Screening crystals of space group R-3m that contain silver for a given Fermi velocity

Among 13 crystals of space group R-3m that contain silver, we look for a Fermi velocity of 5.649 ×10⁵ m/s within 0.200 ×10⁵ m/s, calculating one candidate after another with PBEsol in VASP 6.6.1.

Below is the mean nearest-neighbour distance of each candidate, as obtained in earlier calculations.

```
candidate  mean nearest-neighbour distance (Å)
InAgS2                                    2.66
BaAlAg2                                   2.85
FeAgO2                                    1.97
Ag2Sb                                     2.86
BaGaAg2                                   2.85
GaAgTe2                                   2.87
TaAgP2                                    2.59
NiAgPt2                                   2.62
TlAgO2                                    2.10
Ag2PSe                                    2.60
CoCu2Ag                                   2.52
Ag2SeS                                    2.62
BaInAg2                                   2.93
```

In earlier results for crystals of space group R-3m that contain silver, the mean nearest-neighbour distance and the Fermi velocity mostly rose together, with a larger mean nearest-neighbour distance matching a higher Fermi velocity. This informs which candidate comes next. The first result, for Ag2Sb, is 11.116 ×10⁵ m/s. The result exceeds the target. We move to a smaller mean nearest-neighbour distance and take TlAgO2 (2.10 Å), which yields 2.327 ×10⁵ m/s. This is too low, so the next candidate has a larger mean nearest-neighbour distance: CoCu2Ag, with 2.52 Å. It gives 4.151 ×10⁵ m/s. The result falls short of the target. We move to a larger mean nearest-neighbour distance and take InAgS2 (2.66 Å), which yields 3.402 ×10⁵ m/s. The result for InAgS2 moved away from the target, against the rule of thumb, so the mean nearest-neighbour distance is not all that counts. The search continues. Since the value is below the target, we turn to BaAlAg2, with a larger mean nearest-neighbour distance of 2.85 Å. It returns 5.765 ×10⁵ m/s. This crystal falls within the tolerance and is therefore the match. The search took five runs.